We search 11 crystals of three elements for one with an elastic constant C33 of 91.9 GPa, give or take 7.0 GPa, running MACE-MPA-0 in MACE 0.3.16 for one candidate at a time.

The table lists the volume per atom of every candidate, taken from earlier calculations.

| candidate | volume per atom (Å³) |
|---|---|
| Ga2GeS (I-42d) | 22.8 |
| BaTi3O6 (P4/mmm) | 12.3 |
| InAuO2 (R-3m) | 15.6 |
| Y4Sb2O (I4/mmm) | 24.4 |
| ScCuTe2 (P3m1) | 26.3 |
| BaTeO4 (I4_1/a) | 18.0 |
| Zn3TeO6 (R3) | 11.2 |
| La2Al8Ni (P4/mmm) | 20.0 |
| LiSiPb (P6_3/mmc) | 21.7 |
| InAuSb2 (P-4m2) | 32.9 |
| MgNi4S6 (R-3) | 15.0 |

Earlier results for crystals of three elements show that those with a larger volume per atom mostly have a lower elastic constant C33. This guides the choice of candidates.

1. Starting candidate Y4Sb2O. Result: 104.7 GPa.
2. We need a lower value and turn to ScCuTe2, with a larger volume per atom of 26.3 Å³. It returns 92.3 GPa.

This crystal is the one the search looks for, so it stops here.